Target: a density of 9.360 g/cm³ for ZrHfNbN3 (P3m1), give or take 0.030 g/cm³. The setting to find is the biaxial strain in the (10-10) plane. Calculations are done with PBE in the unnamed plane-wave code. The available settings are 0, +1.2, +2.4 and +3.6 %. There are no runs at any other setting.

First run, at 0 %: 9.692 g/cm³. Current value: too high. The physics says that stretching a crystal usually lowers its density, so the next setting is +1.2 %, and it yields 9.562 g/cm³. A straight line through the last two runs reaches the target at about +3.1 %. The nearest available setting is +3.6 %, which gives 9.296 g/cm³. Between +1.2 % and +3.6 % the result crosses the target. So +2.4 % next, giving 9.428 g/cm³. The search ends without a match. The target of 9.360 g/cm³ falls between the results for +2.4 % and +3.6 %, which are neighbours, but both miss the tolerance. +3.6 % comes closest with 9.296 g/cm³. Interpolating linearly gives about +3.0 % for the target.

Here are all the runs from above, in the order they were done.

```
strain (%)  density (g/cm³)
0                     9.692
1.2                   9.562
3.6                   9.296
2.4                   9.428
```